For 8 films that contain gold, the question is which one reaches a work function of 4.437 eV within 0.040 eV. One candidate after another is calculated with r2SCAN, using the unnamed plane-wave code.

Known from earlier calculations, the mean nearest-neighbour distance of the candidates is as follows.

| candidate | crystal structure | film | mean nearest-neighbour distance (Å) |
|---|---|---|---|
| LiGaAu(110) | half-Heusler | 10.6 Å | 2.556 |
| Cu5Au2(110) | – | 9 Å, Au at the surface | 2.517 |
| Zn5Au(10-10) | P-62m | 12.4 Å | 2.616 |
| BaAgAuGe2(100) | – | 9 Å, Au at the surface | 2.735 |
| Cu3Au2Sn10(110) | – | 8 Å, Au at the surface | 2.573 |
| CoAuSi2(100) | Pmn2_1 | 7.0 Å | 2.269 |
| InCuAuSn(10-10) | – | 7 Å, In at the surface | 2.634 |
| Sc3AuRu2(110) | P4/mmm | 9.2 Å | 2.710 |

Previous results show a trend within films that contain gold: a larger mean nearest-neighbour distance mostly goes with a smaller work function. The search uses this to choose.

Calculation begins with CoAuSi2(100), which gives 4.809 eV. A larger mean nearest-neighbour distance is needed after this high result, and LiGaAu(110), at 2.556 Å, is calculated next, giving 3.544 eV. This is too low, so a crystal with a smaller mean nearest-neighbour distance comes next: Cu5Au2(110), whose mean nearest-neighbour distance is 2.517 Å. It gives 4.804 eV. The search ended without a match. Based on the results gathered and the rule that guided the search, the wanted crystal was expected to have a mean nearest-neighbour distance between 2.517 Å and 2.556 Å, yet none of the untried candidates fell within that range. The closest result was that of Cu5Au2(110), at 4.804 eV.